# Identifying a candidate with the required c-axis thermal expansion coefficient at 300 K among crystals of space group R-3m that contain copper

This section searches 8 crystals of space group R-3m that contain copper for one with a c-axis thermal expansion coefficient at 300 K of 13.6 ×10⁻⁶/K within 0.5 ×10⁻⁶/K. Each candidate's c-axis thermal expansion coefficient at 300 K is calculated in turn with PBEsol, using VASP 6.6.1.

The candidates and their formation energy, as obtained in earlier calculations, are tabulated below.

<table>
<tr><th>candidate</th><th>formation energy (eV/atom)</th></tr>
<tr><td>K3Cu3As2</td><td>-0.27</td></tr>
<tr><td>CuPt</td><td>-0.16</td></tr>
<tr><td>NiCu</td><td>0.01</td></tr>
<tr><td>GaCuO2</td><td>-1.41</td></tr>
<tr><td>CuInS2</td><td>-0.37</td></tr>
<tr><td>AlCu</td><td>-0.12</td></tr>
<tr><td>K3Cu3P2</td><td>-0.31</td></tr>
<tr><td>CoCuO2</td><td>-0.96</td></tr>
</table>

In earlier work on crystals of space group R-3m that contain copper, those with a higher formation energy were mostly found to have a larger c-axis thermal expansion coefficient at 300 K. Candidates are picked with this in mind.

1. A first calculation, for K3Cu3P2, returns 8.1 ×10⁻⁶/K.
2. This is too low, so a crystal with a higher formation energy comes next: NiCu, whose formation energy is 0.01 eV/atom. It gives 13.4 ×10⁻⁶/K.

This crystal is therefore the one being looked for.